Our aim is to tune the strain along [001] under uniaxial stress until the minimum direct gap of YSc2InN4 (I-4m2) equals 0.553 eV within 0.007 eV, with every step computed using PBEsol in Quantum ESPRESSO 7.5. Runs can be made at -3, -2, -1 and 0 %, but not at values in between or beyond these.

We begin at 0 %, where the calculation yields 0.684 eV. An extreme setting was used for the first run, and the value it produced is too high. This leaves settings on one side only, and the natural next step is −2 %. That run gives 0.611 eV. The linear estimate based on the two most recent runs is about −3.6 %. Since −3 % is the nearest setting available, we calculate there and find 0.552 eV. This lies within the tolerance of the target, so the search ends here.

The runs described above are gathered in the table that follows, arranged in the order in which they were performed.

| strain (%) | minimum direct gap (eV) |
|---|---|
| 0 | 0.684 |
| −2 | 0.611 |
| −3 | 0.552 |